# Finding the strain along [001] under uniaxial stress that gives Co2SiGe (P2_1) a chosen volume per atom

For Co2SiGe (P2_1), the aim is a volume per atom of 11.310 Å³, within 0.008 Å³. The strain along [001] under uniaxial stress is varied, and each setting is calculated with r2SCAN in the unnamed code. Calculations are available only at -1.2, 0, +1.2 and +2.4 %.

Starting at 0 %, the calculation returns 11.251 Å³. So far the value is too low. The relevant fact is that stretching a crystal usually gives it more volume. Accordingly, +2.4 % is tried next. Its result is 11.366 Å³. Drawing a straight line through the two latest points places the target near +1.2 %. The run is made at +1.2 %, the nearest available setting, and gives 11.307 Å³. This result is within the tolerance. No further run is needed.